Candidate by candidate, optB88-vdW calculations in SIESTA 5.4.2 test 11 crystals that contain chromium for a net spin moment per atom within 0.01 μB of 0.35 μB. Before these calculations, PBEsol relaxes the crystal structures.

The following table collects the density of states near the Fermi level of each candidate, as known from earlier calculations.

```
candidate  structure  DOS within 0.2 eV of the Fermi level (states/eV per atom)
Ti3CrN4         C2/m                                                       0.37
CrCo2Si      Heusler                                                       0.54
TiCrB3          Cmcm                                                       0.43
NbCrWN3         Imm2                                                       0.40
TiCrO4          Cmmm                                                       0.27
TiCrCN           R3m                                                       0.68
TiNbCrN3        P3m1                                                       0.39
NbCrMoN3        Imm2                                                       0.43
TaNbCrN3        Imm2                                                       0.52
CrNiPd2O4       P2/m                                                       0.56
ZrNbCrN3        Imm2                                                       0.46
```

Earlier data on crystals that contain chromium suggest that the density of states near the Fermi level and the net spin moment per atom rise together: a higher density of states near the Fermi level mostly comes with a larger net spin moment per atom. The choice of candidates follows this.

1. For TaNbCrN3, the first candidate, the calculation returns 0.43 μB.
2. Since the value lies above the target, we choose ZrNbCrN3 for its lower density of states near the Fermi level, 0.46 states/eV per atom. Its result is 0.35 μB.

That matches the target of 0.35 μB, and the search ends after two runs.